This search goes through 15 crystals of four elements for a density of 5.01 g/cm³, within 0.20 g/cm³. r2SCAN+rVV10 calculations in the unnamed plane-wave code treat one candidate at a time.

Known mean atomic mass of the candidates:

```
candidate    structure  mean atomic mass (u)
Sb4Te4SeS         P2/m                110.85
Sc4InBN6          P3m1                 32.46
Ta2PtP3F3           Cm                 78.54
AlBTeC            P3m1                 44.35
ZnBe3Se3S          R3m                 45.17
HfGeSn2O8           Pm                 51.38
Y4NiPt3Sb4       P-43m                123.88
Zn2PbSe2S        P-3m1                 87.99
MgHfAl2O6       P4/mmm                 35.28
Zn2AlInO5     P6_3/mmc                 39.17
Pt2Ru2SiGe         R3m                115.50
Sc2Ge2Te4Se         Cm                 91.62
SnBiSbTe4          R3m                137.12
Ge4TeSeS2           Pm                 70.15
Al4Si4Te3S          Pm                 52.93
```

Earlier results for crystals of four elements suggest that a higher mean atomic mass usually comes with a higher density. The search uses this. The first candidate is ZnBe3Se3S, with a density of 4.26 g/cm³. The result falls short of the target, so a crystal with a higher mean atomic mass follows. Al4Si4Te3S, with 52.93 u, gives 3.39 g/cm³. Al4Si4Te3S goes against the rule of thumb: its result lies further from the target. The mean atomic mass alone does not decide. The search goes on. Since the value is too low, Ta2PtP3F3 is tried next for its higher mean atomic mass of 78.54 u. It gives 8.09 g/cm³. A straight line through the last two results puts the target at a mean atomic mass of about 61.76 u. Ge4TeSeS2 comes nearest among those left, at 70.15 u, and gives 4.93 g/cm³. This crystal meets the target of 5.01 g/cm³, and the search ends after four runs.